# Screening crystals of space group C2 for a chosen minimum direct gap

Our task is to find, among 13 crystals of space group C2, a crystal with a minimum direct gap of 4.98 eV, within 0.20 eV. Each candidate is calculated in turn with PW91, using GPAW. The crystal structures used here had been relaxed beforehand with PBEsol. For each candidate the mean atomic mass is already known, as the following table shows.

| candidate | mean atomic mass (u) |
|---|---|
| HfSnSe2S2 | 86.54 |
| LiCu4BiO4 | 53.41 |
| Si3GeO8 | 23.74 |
| Hf3Si3N8 | 52.27 |
| HfTiSe2S2 | 74.74 |
| LuScSi2O7 | 35.28 |
| Sc4Te3Se3 | 79.95 |
| Ti3GeO8 | 28.69 |
| Hf3GeO8 | 61.34 |
| Ge2Se3S | 69.04 |
| SnSiO4 | 35.13 |
| Al2CdTe2Se2 | 82.79 |
| Sn2Se3S | 84.40 |

Our choice is guided by earlier results for crystals of space group C2, in which a higher mean atomic mass mostly went along with a smaller minimum direct gap. We start with HfTiSe2S2, whose minimum direct gap comes out as 1.68 eV. As the last result is too low, we pick Ti3GeO8, whose mean atomic mass of 28.69 u is lower, and find 3.46 eV. To raise the result, a candidate with a lower mean atomic mass is selected: Si3GeO8 (23.74 u), giving 4.91 eV. This crystal thus meets the target of 4.98 eV within the tolerance, and the search is complete after three runs.